Target: a volume per atom of 11.62 Å³ for MgZnO2 (Pmn2_1), within 0.02 Å³. Variable: biaxial strain in the (001) plane. Method: PET-OMAD-S in UPET 0.3.1. The settings at which a run can be performed are -2, -1, 0, +1 and +2 %, and no intermediate values are available.

Starting point: 0 %, with a result of 11.86 Å³. The current value is too high. Since stretching a crystal usually gives it more volume, the next run moves to −1 %, which gives 11.74 Å³.

By a linear estimate through the last two points, the target lies at about −2.0 %. The next run uses −2 % and yields 11.63 Å³. With this result inside the tolerance of the target, the search is complete.